Which of 12 crystals that contain sulfur has a density of 4.6 g/cm³ within 0.2 g/cm³? Candidates calculated in turn with PET-MAD-S 1.6 using UPET.

Known mean atomic mass for all candidates:

| candidate | mean atomic mass (u) |
|---|---|
| ZrSiS (P4/nmm) | 50.46 |
| SiS2 (I-42d) | 30.74 |
| PdPbS2 (Imma) | 94.44 |
| MoTeS (F-43m) | 85.20 |
| FeS2 (Pnnm) | 39.99 |
| Zn2SnS3 (I4/mmm) | 57.61 |
| Mg5HgTe3S3 (P3m1) | 66.76 |
| ZnAu2SiS4 (I-4) | 76.96 |
| Cu2GeSe2S (Imm2) | 64.95 |
| Zn2Hg2SeS3 (P3m1) | 88.39 |
| NbCu3S4 (I-42m) | 51.47 |
| Na2S (antifluorite) | 26.01 |

Among crystals that contain sulfur, those with a higher mean atomic mass have mostly had a higher density in earlier results, so the search uses mean atomic mass as a guide.

1. ZnAu2SiS4 first. Result 6.3 g/cm³.
2. Above target. The next candidate, NbCu3S4, has a lower mean atomic mass of 51.47 u and returns 4.6 g/cm³.

That meets the target of 4.6 g/cm³, so this crystal is the one looked for. Stopped after two runs.